For MgZn4CdO6 (Cm), we are looking for the strain along [100] under uniaxial stress that gives a uniaxial stress of 1.545 GPa within 0.100 GPa. Each run is a MACE-MPA-0+D3(BJ) calculation in MACE 0.3.16. Only -1.5, -0.75, +0.75 and +1.5 % are open to us as settings for the runs.

The first run, at +0.75 %, gives 0.731 GPa. So far the result is too low. Since more stretching needs more tensile stress, we moved to +1.5 % next, and that gave 1.486 GPa. This is close enough to the target of 1.545 GPa, and we stop after two runs.